Determination of the thickness of a film with (110) faces that yields a prescribed electron affinity in GaP (zinc blende)

At which thickness of a film with (110) faces does the electron affinity of GaP (zinc blende) come to 5.004 eV, within 0.040 eV? This is determined below with PBE+D3(BJ) in CP2K 2026.2. The crystal structures had previously been relaxed with PBEsol. The settings considered here are restricted to 5.8, 9.6, 13.5 and 17.3 Å.

Starting at 9.6 Å, the calculation gives 4.379 eV. As the value lies below the target and one run alone does not indicate the trend, 13.5 Å is tried next, giving 4.367 eV. The change moved the value away from the target. A run on the opposite side, at 5.8 Å, yields 5.018 eV. The target is thus reached within the tolerance, and the search was completed after three runs.